**Finding the biaxial strain in the (001) plane at which Ge2SnPb (Pmn2_1) reaches a set mean nearest-neighbour distance**

Target for Ge2SnPb (Pmn2_1): a mean nearest-neighbour distance of 2.6502 Å, within 0.0010 Å. I vary the biaxial strain in the (001) plane and calculate each setting with r2SCAN in VASP. My calculations are restricted to -3, -2, -1 and 0 %, so the answer has to come from those runs.

First run at 0 %: 2.6765 Å. The value so far is too high. Since stretching a crystal usually moves its atoms apart, I moved to -1 %, which gives 2.6674 Å. The linear estimate from the last two runs is about -2.9 %. Nearest setting available: -3 %. Result: 2.6505 Å. That is inside the tolerance, and I need no further runs.